## In search of the right pressure: the lattice parameter b of TiO2 (C2/m)

Using Buckingham in LAMMPS, I looked for the pressure at which the lattice parameter b of TiO2 (C2/m) equals 3.736 Å to within 0.002 Å. The settings available to me were limited to 0, 2, 4 and 6 GPa.

I started at 0 GPa and got 3.749 Å. So far the value was too high. It is well established that pressure usually shortens the lattice parameters, so the next setting to try was 2 GPa, and it gave 3.737 Å. This falls within the tolerance, and I stopped there.